**Finding a crystal with a set minimum direct gap among sheets that contain bromine**

The task is to find which of 8 sheets that contain bromine has a minimum direct gap of 3.764 eV, within 0.100 eV. The minimum direct gap is calculated for one candidate at a time, with r2SCAN+D3(BJ) in the unnamed code. The mean nearest-neighbour distance of each candidate is known from earlier calculations. The table lists these values.

```
candidate           form  mean nearest-neighbour distance (Å)
AuBr        single layer                                2.484
CdBr2           2 layers                                2.785
NbBr2O      single layer                                2.224
TiPBr           2 layers                                2.493
Nb2SeS3Br4      3 layers                                2.426
BiBrO       single layer                                2.608
IrBr3       single layer                                2.494
Ti4BrN4Cl3  single layer                                2.156
```

The choice of candidates is guided by earlier results. For sheets that contain bromine, those with a larger mean nearest-neighbour distance mostly have a larger minimum direct gap.

The search starts with AuBr. The result is 2.345 eV. This result is too low. A crystal with a larger mean nearest-neighbour distance is therefore next. This is CdBr2, with a mean nearest-neighbour distance of 2.785 Å. It gives 3.751 eV. This is within the tolerance. This crystal is the one sought.